The lattice parameter a of LiMg (CsCl type) depends on the pressure. We look for the setting that gives 3.3185 Å, within 0.0090 Å. Each run uses PBE in Quantum ESPRESSO. The runs exist for 0, 1.5, 3 and 6 GPa, and for no other settings.

We start at 0 GPa. The result is 3.4324 Å.

Physics points the way here: pressure usually shortens the lattice parameters. With the value too high, we pick 3 GPa. The result is 3.3234 Å. This is close enough. We end the search here.